Here the candidates are 11 crystals of space group R32, and the target is a formation energy of −1.185 eV/atom within 0.070 eV/atom. We compute it with LDA in the unnamed code for one crystal at a time. The mean atomic mass is already known for every candidate and is listed below.

| candidate | mean atomic mass (u) |
|---|---|
| Ta2NbN3 | 82.8 |
| SrSc2NbO6 | 36.6 |
| BaHfAl2O6 | 46.6 |
| LiTa2AgO6 | 57.3 |
| Ta2WN3 | 98.0 |
| MgZrAl2O6 | 26.5 |
| Sr6MgCdIr2O12 | 56.3 |
| SrSc2SnO6 | 39.2 |
| BaTiAl2O6 | 33.5 |
| SrSc2ZrO6 | 36.5 |
| BaZrAl2O6 | 37.9 |

Earlier results for crystals of space group R32 show that those with a higher mean atomic mass mostly have a higher formation energy. We use this to decide which candidate to try next.

Starting with BaZrAl2O6, we find a formation energy of −3.286 eV/atom. The result is below target, so Ta2NbN3, with a higher mean atomic mass of 82.8 u, is next. It gives −1.541 eV/atom. Drawing a straight line through the last two results, we expect the target at a mean atomic mass of roughly 92.0 u. We take Ta2WN3 (98.0 u) and obtain −1.207 eV/atom. With −1.207 eV/atom, Ta2WN3 is close enough to −1.185 eV/atom. The search took three runs.